For Sn (I4_1/amd), the aim is to find the biaxial strain in the (001) plane at which the density becomes 7.20 g/cm³, within 0.01 g/cm³. This was done with PBEsol, using SIESTA 5.4.2. Keep in mind that we can run it at -1, 0, +1 and +2 %, and at no other setting.

The first setting tried was -1 %, and it gave 7.30 g/cm³. The value so far is too high. Since stretching a crystal usually lowers its density, the next setting belongs on the side that corrects this, so I tried 0 %, which gives 7.20 g/cm³. This result is close enough to 7.20 g/cm³, so no further runs are needed. The search took two runs in total.